Target: a density of 6.38 g/cm³ ± 0.02 g/cm³ for Al3InPd2 (Fmm2). The setting varied is biaxial strain in the (100) plane, and each run is a MACE-MPA-0 calculation in MACE 0.3.16. The available settings are limited to -2, -1, 0, +1 and +2 %.

A first calculation at 0 % returns 6.57 g/cm³. The value so far is too high. Since stretching a crystal usually lowers its density, the next run used +1 %, which gave 6.48 g/cm³. The last two runs, joined by a straight line, point to about +2.1 %. Taking the nearest available setting, +2 %, gives 6.38 g/cm³. This meets the target within the tolerance, and the search finished after three runs.

Each run mentioned above appears in the table that follows, listed in the order in which it was carried out.

| strain (%) | density (g/cm³) |
|---|---|
| 0 | 6.57 |
| 1 | 6.48 |
| 2 | 6.38 |